To find a band gap of 2.27 eV, within 0.20 eV, among 11 crystals that contain hafnium, we evaluate the candidates one at a time with RPBE in GPAW 26.7.0. The structures we use had previously been relaxed with a different method, PBE. We already know the mean atomic mass of every candidate and list it below.

| candidate | structure | mean atomic mass (u) |
|---|---|---|
| Ba3HfO5 | I4/mcm | 74 |
| HfNiGe | P4/nmm | 103 |
| HfSi3O8 | P3 | 33 |
| Ba3HfTi2O9 | Pmm2 | 55 |
| NaLaHf2S6 | Amm2 | 71 |
| HfSiC2 | P6_3mc | 58 |
| HfC | rock salt | 95 |
| HfSi2O6 | C2 | 37 |
| Zr2HfTiS8 | C2/m | 55 |
| Hf3Ti2Ta3 | Pmmm | 147 |
| MgHfOs2C4 | P4mm | 79 |

For crystals that contain hafnium, earlier results link a higher mean atomic mass to a smaller band gap in most cases, and the search relies on this link. The first candidate is NaLaHf2S6, and its band gap is 0.95 eV. The value lies below the target, and Ba3HfTi2O9, with a lower mean atomic mass of 55 u, comes next. The calculation yields 2.18 eV. This matches the target of 2.27 eV, and the search stops after two runs.